## Search over biaxial strain in the (0001) plane for a chosen density of SnPbTeSe (R3m)

The density of SnPbTeSe (R3m) was to be brought to 7.209 g/cm³, within 0.010 g/cm³, by choosing the biaxial strain in the (0001) plane. Each run used PBE in GPAW 26.7.0. Runs were possible only at -3.6, -2.4, -1.2 and 0 %.

Run 1 was made at 0 % and gave 7.072 g/cm³.

The last value came out too low. As stretching a crystal usually lowers its density, the appropriate side was clear, and -1.2 % produced 7.143 g/cm³.

A straight line through the two latest runs gave about -2.3 % for the target, so the next run was at -2.4 %, the closest available. It gave 7.215 g/cm³.

That met the target of 7.209 g/cm³ within the tolerance, which closed the search.